Calculations with PET-OMat-S in UPET are run on 12 crystals of space group P3m1 that contain phosphorus in turn. The aim is a minimum optical phonon frequency of 56.65 cm⁻¹. The tolerance is 7.00 cm⁻¹. Earlier calculations give the bulk modulus for every candidate. They are listed below.

| candidate | bulk modulus (GPa) |
|---|---|
| Al4AsP3 | 77.2 |
| Al2AsP | 74.1 |
| Ta2NbMoP4 | 195.0 |
| In4Sb3P | 39.6 |
| In2AsP | 51.8 |
| B4PN3 | 259.4 |
| B3P2N | 186.6 |
| AlGaBP3 | 94.7 |
| In4As3P | 49.6 |
| AlSbPN | 74.2 |
| Al4As3P | 68.7 |
| Ga2AsP | 66.5 |

The choice of candidates is guided by earlier results for crystals of space group P3m1 that contain phosphorus. In these, the minimum optical phonon frequency is mostly higher when the bulk modulus is higher.

AlGaBP3 is calculated first. It gives 82.62 cm⁻¹. This result is too high. The next candidate therefore has a lower bulk modulus. It is Ga2AsP, with a bulk modulus of 66.5 GPa. Its result is 60.49 cm⁻¹. This crystal is the one that was looked for. The search ends here.